The search covered 15 crystals of space group P4/mmm that contain nitrogen, and the aim was a density of states near the Fermi level of 0.21 states/eV per atom, within 0.03 states/eV per atom. The density of states near the Fermi level was obtained for each candidate in turn with PBEsol in Quantum ESPRESSO. Earlier calculations had already given the mean nearest-neighbour distance for every candidate. These values are collected below.

```
candidate  mean nearest-neighbour distance (Å)
NbCrN2                                   2.110
TiAlN2                                   2.062
HfWCN                                    2.179
Ti2NbMoN4                                2.113
Hf3TiN4                                  2.172
Hf3VN4                                   2.151
HfTaCN                                   2.230
Mn3NiN                                   2.003
MgZr2BrN3                                2.241
Cr2FeRuN                                 2.010
TiTaCN                                   2.165
TiCrN2                                   2.067
V2CN                                     2.046
ZrTaCN                                   2.240
ZrHfCN                                   2.291
```

Previous results had indicated that, among crystals of space group P4/mmm that contain nitrogen, a larger mean nearest-neighbour distance usually meant a lower density of states near the Fermi level, and candidates were chosen with this in view.

The first crystal calculated was ZrTaCN. Its density of states near the Fermi level came out at 0.32 states/eV per atom.

As the value was above the target, ZrHfCN was calculated next, having a larger mean nearest-neighbour distance, 2.291 Å. It gave 0.23 states/eV per atom.

This crystal matched the target, and the search was complete after two runs.